Looking for the right substitution energy among point defects in crystals that contain oxygen

Among 11 point defects in crystals that contain oxygen, the aim is one with a substitution energy of 4.1 eV, give or take 0.2 eV. The substitution energy is calculated with PBE+D3(BJ) in the unnamed plane-wave code for one candidate after another. As a starting point, here is the change in volume per atom of each candidate from earlier calculations.

| candidate | crystal structure | defect | change in volume (%) |
|---|---|---|---|
| ZnSn3O4 | Pmm2 | F-doped, cell of 32 atoms | −3.3 |
| MgZnH4O4 | C2/m | Ga-doped, cell of 40 atoms | 4.2 |
| CdSn2O3 | C2/m | Cl-doped, cell of 36 atoms | 3.7 |
| SnO | P4/nmm | Ga-doped, −0.75% biaxial strain in the (001) plane, cell of 32 atoms | −1.3 |
| Te6Br2O11 | Cmcm | Bi-doped, cell of 38 atoms | 1.2 |
| MgSnO2 | Pm | Al-doped, cell of 24 atoms | −1.2 |
| AsPO4 | Pnma | V-doped, cell of 48 atoms | 1.3 |
| VWO4 | P-6m2 | P-doped, cell of 24 atoms | 3.3 |
| Bi2SO5 | Aem2 | Sn-doped, cell of 32 atoms | 0.2 |
| WMoS2O2 | P-6m2 | F-doped, cell of 24 atoms | −2.5 |
| Sn2PbO3 | P2_1/m | Au-doped, cell of 24 atoms | −1.1 |

Earlier results for point defects in crystals that contain oxygen show that those with a larger change in volume per atom mostly have a higher substitution energy as well, which helps guide the choice.

Starting with Ga-doped SnO, the calculation gives 0.6 eV. Since the value is below the target, Cl-doped CdSn2O3 follows, its change in volume per atom of 3.7 % being larger. It returns 1.8 eV. Below the target, then. Next in line is Ga-doped MgZnH4O4, chosen for its larger change in volume per atom of 4.2 %, and it gives 4.2 eV. This is the crystal the search was looking for, found after three runs.